Calculations at the PBEsol level with Quantum ESPRESSO were used to find the strain along [0001] under uniaxial stress for which the density of CoPtO2 (R-3m) equals 11.69 g/cm³ to within 0.01 g/cm³. Runs can be performed only at the settings 0, +1, +2 and +3 %, and no intermediate values are accessible.

A first run at 0 % gave 11.79 g/cm³. The value obtained so far was too high. Since stretching a crystal usually lowers its density, the search moved to +1 %, which gave 11.74 g/cm³. A linear estimate from the previous two runs suggests +2.0 %. Accordingly, +2 % was chosen as the nearest available setting, yielding 11.69 g/cm³. With this value, the target is reproduced within the tolerance, and the search was terminated.

The table below gives all of the preceding runs, arranged in the order of their execution.

```json
[
  {"strain (%)": 0, "density (g/cm³)": 11.79},
  {"strain (%)": 1, "density (g/cm³)": 11.74},
  {"strain (%)": 2, "density (g/cm³)": 11.69}
]
```